How the pressure controls the volume per atom of Ge2Pb3Se5 (R-3m)

Here the task is to find which pressure gives Ge2Pb3Se5 (R-3m) a volume per atom of 26.307 Å³, within 0.050 Å³, and PET-OMat-S calculations in UPET 0.3.1 do the work. We're limited here, because the only settings available for a run are 0, 0.5, 1, 1.5 and 2 GPa.

First we try 0 GPa. That gives 26.973 Å³. The value so far is too high, and since pressure lowers the volume per atom, the next setting to try is 0.5 GPa, which gives 26.704 Å³. That moved the right way but not far enough, so we go further, to 1.5 GPa, and get 26.213 Å³. So the target lies between the results at 0.5 GPa and 1.5 GPa, and the next run goes at 1 GPa, in between. It gives 26.454 Å³. Neither neighbouring setting does the job. The result for 1 GPa and the one for 1.5 GPa bracket the target of 26.307 Å³, but both are outside the tolerance, so the search stops without a match. The nearer one is 1.5 GPa, at 26.213 Å³, and interpolating linearly between them puts the target at about 1.30 GPa.